NiCuRu (Imm2): finding the thickness of a film with (010) faces that gives a target net spin moment per atom

This section finds the thickness of a film with (010) faces that gives NiCuRu (Imm2) a net spin moment per atom of 0.49 μB, within 0.01 μB. All runs used PBEsol as implemented in Quantum ESPRESSO. Only 3.6, 5.4, 7.2 and 9 Å are available as settings for the runs.

The run at 7.2 Å gives 0.38 μB. The value is too low, and one run does not show which way to go. A run at 9 Å gives 0.33 μB.

The step was in the wrong direction. A run at 5.4 Å, on the other side, gives 0.46 μB. The target was not yet reached, so we went on to 3.6 Å. It gives 0.49 μB. This lies within the tolerance, which ends the search after four runs.